## Search over share of As replaced by P for a target density of GaAlAs2 (P-4m2)

For GaAlAs2 (P-4m2), the share of As replaced by P is varied until the density is within 0.07 g/cm³ of 3.02 g/cm³. All runs use GFN1-xTB in tblite. The permitted settings are 0, 25, 50, 75 and 100 %. No other values can be requested.

Starting value: 4.15 g/cm³ at 25 %. Above target, direction unknown. Next run at 0 %: 4.49 g/cm³. The last step moved away from the target. The next run is on the other side, at 50 %, and gives 3.79 g/cm³. The value moved toward the target but did not reach it, so 75 % is tried next. It gives 3.41 g/cm³. The last step moved in the right direction but not far enough. The next run, at 100 %, gives 3.00 g/cm³. That lies within the tolerance, so no further runs are made. Interpolation between runs places exactly 3.02 g/cm³ at about 98.8 %.